We determine the isotropic strain at which the width of the top valence band of BN (wurtzite) reaches 5.55 eV to within 0.02 eV, using LDA calculations performed with the unnamed code. Calculations could be carried out only at 0, +0.6, +1.2 and +3 %.

The search starts at +0.6 % and returns 5.46 eV. The value lies below the target. To establish the direction of change, a second run at +1.2 % is made, giving 5.37 eV.

The straight line through the preceding two runs meets the target at roughly 0.00 %. At the nearest available setting, 0 %, the result is 5.56 eV. With this result inside the tolerance, the search is complete after three runs in total.